To find which of 12 crystals that contain gallium reaches a longitudinal speed of sound of 4.425 km/s within 0.070 km/s, calculations with GFN1-xTB in tblite are made candidate by candidate.

For each candidate, earlier calculations give the mean nearest-neighbour distance shown in the table.

\begin{tabular}{lrr}
\hline
candidate & structure & mean nearest-neighbour distance (Å) \\
\hline
GaAlP2 & P3m1 & 2.411 \\
AlGaAsP & Pm & 2.403 \\
AlGaInP3 & Imm2 & 2.436 \\
Ga5InAs3P3 & P31m & 2.449 \\
Al5GaP6 & P31m & 2.404 \\
Al3Ga3AsP5 & Pmm2 & 2.405 \\
Al3Ga3AsP5 & P1 & 2.403 \\
Ga2InAs3 & P6\_3mc & 2.486 \\
GaAl3As4 & P-43m & 2.427 \\
GaInAsP & P-4m2 & 2.490 \\
Al3Ga3SbAs5 & P3m1 & 2.454 \\
Al2GaIn3P6 & P3m1 & 2.471 \\
\hline
\end{tabular}

Earlier results for crystals that contain gallium show that those with a larger mean nearest-neighbour distance mostly have a lower longitudinal speed of sound, which guides the choice among these candidates.

The search starts with Al3Ga3AsP5 (P1), which gives 5.829 km/s.

Too high a result calls for a larger mean nearest-neighbour distance, and Al3Ga3SbAs5, with 2.454 Å, gives 4.465 km/s.

The crystal thus meets the target within the tolerance, and the search ended.